A search among crystals that contain chlorine for a specified minimum direct gap

The aim is to find, among 11 crystals that contain chlorine, a crystal whose minimum direct gap is 3.468 eV to within 0.100 eV. Candidates are calculated one after another using r2SCAN+D3(BJ) in GPAW. All calculations start from geometries previously relaxed with PBEsol. The table below gives the known mean atomic mass for every candidate.

```
candidate           mean atomic mass (u)
NaCl (rock salt)                      29
K2MgCl2F2 (I4/mmm)                    30
RbCl (rock salt)                      60
Li2HClO (Pnma)                        13
Na3BrCl2 (I4/mmm)                     37
K2GaInCl6 (Fm-3m)                     48
KCl (rock salt)                       37
KAgCl2 (Cm)                           54
LiAgCl2 (R3m)                         46
K2NaGaCl6 (Fm-3m)                     38
CsCl (rock salt)                      84
```

The selection is guided by a trend seen in earlier results for crystals that contain chlorine: those with a higher mean atomic mass tend to have a smaller minimum direct gap.

The search starts with LiAgCl2, and the result is 2.781 eV.

Being too low, the last result points to a lower mean atomic mass. K2NaGaCl6, with 38 u, is calculated next and gives 3.448 eV.

With this result inside the tolerance, the crystal is identified and the search stops.